Finding the strain along [001] under uniaxial stress that gives AlP (zinc blende) a chosen c-axis lattice thermal conductivity at 300 K

Question: at which strain along [001] under uniaxial stress does the c-axis lattice thermal conductivity at 300 K of AlP (zinc blende) reach 81.0 W/(m K), within 0.2 W/(m K)? Calculations with PBEsol in VASP 6.6.1 answer it. Only the settings -2, -1, +1 and +2 % are available for runs.

A first run at +2 % yields 85.1 W/(m K).

The value from the first run, taken at an end of the range, is too high. This leaves the settings on one side only, and +1 % comes next, giving 84.7 W/(m K).

The last step went the right way but not far enough. The next run, at −2 %, gives 80.9 W/(m K).

The target 81.0 W/(m K) is met within the tolerance, and the search ends.

Exactly 81.0 W/(m K) would lie at about −1.92 %, by interpolation between runs.